# Selecting from crystals that contain cadmium by refractive index

Which of 11 crystals that contain cadmium has a refractive index of 1.89, within 0.02? The refractive index is calculated with PBEsol in VASP 6.6.1, one candidate at a time.

Earlier calculations supply the following values of minimum direct gap:

| candidate | minimum direct gap (eV) |
|---|---|
| MgCdO2 (Pmmn) | 1.58 |
| ZnCdC2O6 (R-3) | 4.04 |
| Mg3CdS4 (P-43m) | 2.62 |
| CdF2 (P3_121) | 2.06 |
| Mg2Zn2CdSe5 (I-4m2) | 1.36 |
| CdO2 (Pa-3) | 1.29 |
| RbKCd2F6 (Fm-3m) | 2.98 |
| CdCl2 (Pnnm) | 2.71 |
| TaVCdO6 (Cm) | 2.13 |
| Mg4CdO5 (I-4m2) | 1.81 |
| RbCdBr3 (P6_3/mmc) | 2.68 |

The choice is guided by earlier results for crystals that contain cadmium: where the minimum direct gap is larger, values of refractive index are mostly lower.

First comes CdO2, which gives 2.13. This is more than the target, which points toward a larger minimum direct gap. CdF2, with 2.06 eV, gives 1.77. Linear estimate from the last two results: a minimum direct gap of about 1.80 eV. Next is Mg4CdO5, nearest at 1.81 eV, giving 1.89. This is the crystal that was looked for, and the search ends.